Which of the crystals of space group P-3m1 reaches the wanted mean nearest-neighbour distance?

Among 12 crystals of space group P-3m1, we look for a mean nearest-neighbour distance of 3.039 Å, within 0.050 Å. One candidate at a time, PBE calculations in the unnamed code give the mean nearest-neighbour distance. For each candidate we already know the mean atomic mass, as listed below.

```
candidate     mean atomic mass (u)
LaMg2In9                       102
HfSnO4                          60
AlCu3                           54
CrMoN2                          44
ZrTaN2                          75
Cs2CoNiCl6                      60
Fe3Co4Ni2Sn3                    73
Cs2RbSn3I9                     123
Mn2FeO3                         36
Mg2ZnO3                         27
LiHgB2C2                        42
Cs3Sb2Br9                       97
```

We choose candidates using a trend from earlier results for crystals of space group P-3m1: where the mean atomic mass is higher, the mean nearest-neighbour distance is mostly larger. First comes LiHgB2C2, with a result of 1.917 Å. We need a higher result, so we take LaMg2In9, with a higher mean atomic mass of 102 u. The calculation gives 3.290 Å. A straight line through the last two results puts the target at a mean atomic mass of about 91 u. Of the crystals left, Cs3Sb2Br9 comes nearest, with 97 u. It gives 3.045 Å. This crystal matches the target of 3.039 Å, and the search ends.